This memo covers a search through 10 crystals of space group Fddd for a band gap of 3.064 eV, with a tolerance of 0.070 eV. I run HSE06@PBE calculations in GPAW 26.7.0 on one candidate at a time. Structural relaxation was done separately, with PBE, before the calculations reported here. The table below gives the known mean atomic mass of each candidate.

| candidate | mean atomic mass (u) |
|---|---|
| LiAuTe | 111 |
| LiAuS | 79 |
| Na2SO4 | 20 |
| Ag2SO4 | 45 |
| Na2PtO3 | 48 |
| InHO | 44 |
| K2Au2GeSe4 | 96 |
| NaH2N | 10 |
| Ba2AgSi3 | 78 |
| LiAuO | 73 |

Earlier results for crystals of space group Fddd show that those with a higher mean atomic mass mostly have a smaller band gap. This relation guides the choice among the candidates.

1. For LiAuTe, the first candidate, I get 1.821 eV.
2. Since the result is below the target, I picked a crystal with a lower mean atomic mass: K2Au2GeSe4, at 96 u. It gives 1.978 eV.
3. Below the target, so next comes LiAuO, whose mean atomic mass is lower at 73 u. It gives 1.373 eV.
4. The result for LiAuO moved away from the target, against the rule of thumb, so mean atomic mass is not the only factor. I continue the search. Since the result is below the target, I picked a crystal with a lower mean atomic mass: InHO, at 44 u. It gives 3.001 eV.

That matches the target of 3.064 eV, and the search ends after four runs.